### Finding a wanted density among crystals that contain silicon

Which of 11 crystals that contain silicon has a density of 5.80 g/cm³, within 0.20 g/cm³? I calculate the density with r2SCAN in VASP, one candidate at a time.

As a guide, here is the known mean atomic mass of each candidate.

| candidate | structure | mean atomic mass (u) |
|---|---|---|
| Y2SiGeO7 | Cm | 35.5 |
| Si3C | Imm2 | 24.1 |
| Si2GeSnSe8 | P3 | 73.3 |
| TiSiC2 | P6_3mc | 25.0 |
| Si4Ge5Sn | Cm | 59.4 |
| Si2CO6 | C222 | 18.2 |
| SrLi2Si2 | I4/mmm | 31.5 |
| Rh3Si2 | P-3m1 | 73.0 |
| V2NiPt5Si8 | Pm | 85.0 |
| Cu2SiTe3 | Imm2 | 89.7 |
| Ca2SiCO6 | R32 | 21.6 |

Within crystals that contain silicon, the earlier data show that a higher mean atomic mass usually means a higher density. This guides which crystal I look at next.

1. My first calculation is for Si2CO6, and it gives 2.63 g/cm³.
2. Too low, so the next candidate should have a higher mean atomic mass. I pick Si4Ge5Sn, with 59.4 u, which gives 4.37 g/cm³.
3. That is too low, so I turn to a crystal with a higher mean atomic mass: Si2GeSnSe8, whose mean atomic mass is 73.3 u. It gives 3.28 g/cm³.
4. The result for Si2GeSnSe8 moved away from the target, against the rule of thumb, so the mean atomic mass is not all that counts. I carry on with the search. To bring the value up, I go to a crystal with a higher mean atomic mass: Cu2SiTe3 (89.7 u). It gives 5.72 g/cm³.

This crystal meets the requirement, so no further candidates need to be checked.